We look among 15 crystals that contain arsenic for one with a Debye temperature of 234.2 K, within 8.0 K. Each candidate is calculated separately with PET-OMat-S in UPET. From earlier calculations we have the following values of volume per atom for the candidates.

| candidate | structure | volume per atom (Å³) |
|---|---|---|
| MgMn6AlGa2As3 | P-6m2 | 14.342 |
| Al2Ga3Sb3AsP | Cm | 26.677 |
| PbAs2O6 | P-31m | 13.261 |
| Zn2GeSnAs4 | Aem2 | 25.053 |
| Al5GaSb3As3 | P3m1 | 26.884 |
| Fe4Sb3AsS4 | P1 | 16.111 |
| AlGa2AsN2 | Pm | 15.631 |
| HfCrAs4 | Cm | 17.842 |
| Al5InAs4P2 | Pmm2 | 23.485 |
| Ni3PtAs8 | R-3 | 16.782 |
| Ga2InSbAs2 | I-4m2 | 27.793 |
| Ga3InAs2N2 | P3m1 | 18.338 |
| AlGa2In2As5 | I-4m2 | 25.974 |
| AlFeAsN | P3m1 | 15.788 |
| Ga2InSb2As | Imm2 | 29.779 |

Among crystals that contain arsenic, a larger volume per atom has so far mostly gone with a lower Debye temperature. This guides the choice of the next candidate.

For Ga2InSbAs2, the first crystal we calculate, the Debye temperature is 256.3 K. The value exceeds the target, so Ga2InSb2As, with a larger volume per atom of 29.779 Å³, comes next and gives 237.1 K. That makes it the crystal we set out to find.